Calculations with PBEsol in Quantum ESPRESSO are used to find the share of Ti replaced by Hf at which the lattice parameter a of TiNiSi (half-Heusler) equals 5.613 Å to within 0.010 Å. Within this work, runs are possible at 0, 25, 50, 75 and 100 % and at no other settings.

Starting at 75 %, the calculation gives 5.688 Å. The value is too high. Which way to move is not yet known from one run, so 50 % is tried next and gives 5.633 Å. The direction was right but the step too small, so the run continues further at 25 %, which yields 5.578 Å. Between the neighbouring settings 25 % and 50 %, the results bracket the target of 5.613 Å without either falling inside the tolerance. The search therefore finds no suitable setting. Closest is 50 %, which gives 5.633 Å, and a straight line between the two results meets the target at about 41 %.

All of the runs described so far are summarised below, in the sequence in which they were performed.

| share replaced (%) | a (Å) |
|---|---|
| 75 | 5.688 |
| 50 | 5.633 |
| 25 | 5.578 |